### Finding the share of N replaced by P that gives AlGa5N6 (Cm) a chosen lattice parameter b

Using PBEsol in VASP 6.6.1, we search for the share of N replaced by P at which the lattice parameter b of AlGa5N6 (Cm) comes to 3.271 Å, allowing a deviation of 0.030 Å. We can run the calculation only at 0, 16.7, 50, 83.3 and 100 %.

The search opens with a run at 50 %. It yields 3.493 Å. The value exceeds the target, and one point alone gives no direction. We therefore run at 100 % and find 3.837 Å. Drawing a straight line through the last two results, we expect the target at about 18 %. The nearest setting we can use is 16.7 %, which yields 3.272 Å. This meets the target 3.271 Å within the tolerance and ends the search after three runs.